Calculations with PBEsol in VASP 6.6.1 are used to find the biaxial strain in the (010) plane at which the density of Ga4GeO8 (C2/m) matches 5.70 g/cm³, with a tolerance of 0.02 g/cm³. Runs were possible at -2, -1, 0, +1 and +2 % only, and the discussion below is confined to these settings.

As a starting point, the calculation at 0 % gives 5.59 g/cm³.

At -2 %, the calculation gives 5.75 g/cm³. This setting was selected because the preceding value was too low and because stretching a crystal usually lowers its density.

A linear estimate based on the last two runs places the target near -1.4 %. The closest setting that can be used is -1 %, and there the result is 5.67 g/cm³.

Although the target of 5.70 g/cm³ falls between the results obtained for -2 % and -1 %, which are neighbouring settings, neither result lies within the tolerance. Of the two, -1 % comes closest, giving 5.67 g/cm³. A straight line drawn between the two results would meet the target at roughly -1.4 %.